**Screening sheets that contain bismuth for a wanted ionisation energy**

Among 11 sheets that contain bismuth, the goal is an ionisation energy of 5.067 eV, within 0.070 eV. Candidates are calculated individually with r2SCAN+D3(BJ) using VASP. For the structures themselves, a relaxation with PBE+D3(BJ) was done first, and these calculations start from it.

Here is the band gap for each candidate, taken from earlier calculations:

| candidate | form | band gap (eV) |
|---|---|---|
| LaBiS2O | single layer | 1.1 |
| Bi2Sb4Te3Se6 | 2 layers | 0.7 |
| Bi2Se3 | single layer | 1.3 |
| BiSbI6 | 3 layers | 2.4 |
| BiSbBr6 | 2 layers | 2.7 |
| InBiSe3 | 2 layers | 0.7 |
| LiBiCl4 | 2 layers | 3.3 |
| Bi2TeSe2 | 3 layers | 0.9 |
| Bi2Te2Se | 3 layers | 0.5 |
| Bi2Te3 | 2 layers | 0.8 |
| Bi4Se3S3 | single layer | 1.3 |

For sheets that contain bismuth, earlier results show that those with a larger band gap mostly have a higher ionisation energy. That helps decide which candidate to try next.

For the first calculation I took LiBiCl4. The result is 7.750 eV. The value is above the target. A crystal with a smaller band gap is needed, so I took Bi2Te2Se (band gap of 0.5 eV), and it gives 5.101 eV. This crystal matches the target within tolerance, which ends the search.